Mean nearest-neighbour distance of BaZrO3 (I4/mcm) as a function of biaxial strain in the (001) plane, and where it meets the target

For BaZrO3 (I4/mcm), the aim is to find the biaxial strain in the (001) plane at which the mean nearest-neighbour distance becomes 2.267 Å, within 0.002 Å. This was done with MACE-MPA-0+D3(BJ), using MACE. I should say that runs are possible at -1, -0.5, 0, +0.5 and +1 % and at nothing in between.

The first run, at -1 %, gave 2.258 Å. Up to now the value is too low. It is known that stretching a crystal usually moves its atoms apart. Following that, the search moves on to 0 %, where the result is 2.271 Å. Drawing a straight line through the last two results puts the target at roughly -0.31 %. The closest setting I could use was -0.5 %, and it gave 2.266 Å. This result is close enough to 2.267 Å, so no further runs are needed. The search took three runs in total.